I am looking for a crystal among 8 crystals that contain zinc whose effective hole mass is 0.30 mₑ, within 0.02 mₑ. Each candidate is calculated in turn with AM05 in SIESTA. All structures had first been relaxed using PBEsol.

For each candidate, the table below lists the minimum direct gap from earlier calculations.

```
candidate   structure  minimum direct gap (eV)
Zn2SeS           P3m1                     1.75
Zn3CdSn2O8         Pm                     0.74
ZnCdHgTe3        Imm2                     0.45
MgZn3O4          P3m1                     1.29
Zn5Te2Se2S        R3m                     0.62
MgZn7O8          Amm2                     1.13
Zn7CdO8          Amm2                     0.63
ZnCdHgS3         Imm2                     0.89
```

Among crystals that contain zinc, the minimum direct gap and the effective hole mass have mostly risen together in earlier results: where the minimum direct gap is larger, the effective hole mass is usually larger. The search uses this as a guide.

I start with Zn3CdSn2O8, which gives 1.22 mₑ. Too high, so I pick ZnCdHgTe3, whose minimum direct gap is smaller at 0.45 eV. Its result is 0.10 mₑ. A linear estimate from the last two results gives a minimum direct gap of about 0.50 eV. The closest remaining candidate is Zn5Te2Se2S (0.62 eV). Its result is 0.26 mₑ. A straight line through the last two results puts the target at a minimum direct gap of about 0.66 eV. Of those left, Zn7CdO8 comes nearest (0.63 eV). It gives 0.36 mₑ. Summary after four runs: the search found no crystal. With 0.30 mₑ as the target, the search rule and the results in hand place the wanted minimum direct gap between 0.62 eV and 0.63 eV, and no remaining candidate has a value there. The closest result was 0.26 mₑ, for Zn5Te2Se2S.